Notes on biaxial strain in the (0001) plane and the target volume per atom of InAlN2 (P3m1)

Target: a volume per atom of 12.76 Å³ for InAlN2 (P3m1), within 0.02 Å³. To get there, the biaxial strain in the (0001) plane is changed and each run is calculated in VASP with PBEsol. Runs can be done only at -0.8, 0, +0.8 and +1.6 %.

Beginning with +1.6 %, the value comes out at 13.19 Å³. So far the value is too high. Known from physics: stretching a crystal usually gives it more volume. Next run uses +0.8 % and gives 13.05 Å³. On a linear estimate the target lies at about -0.86 %. The closest setting that can be run is -0.8 %: 12.76 Å³. Target reached, and the search ends after three runs.

All runs described above are listed below in the order they were made.

```
strain (%)  volume per atom (Å³)
1.6                        13.19
0.8                        13.05
-0.8                       12.76
```